Finding the biaxial strain in the (10-10) plane that gives MgZn5O6 (P3m1) a set density

We calculate the density of MgZn5O6 (P3m1) with PBE in VASP 6.6.1 at several values of the biaxial strain in the (10-10) plane until it equals 5.04 g/cm³ within 0.01 g/cm³. The available settings are -0.8, 0, +0.8 and +1.6 %, and no others.

A first run at +0.8 % yields 4.96 g/cm³. So far the value is too low, and stretching a crystal usually lowers its density. This points to 0 %, giving 5.00 g/cm³. Drawing a straight line through the last two results gives roughly −0.80 %. The closest setting, −0.8 %, yields 5.04 g/cm³. This is within the tolerance of the target, so the search ends.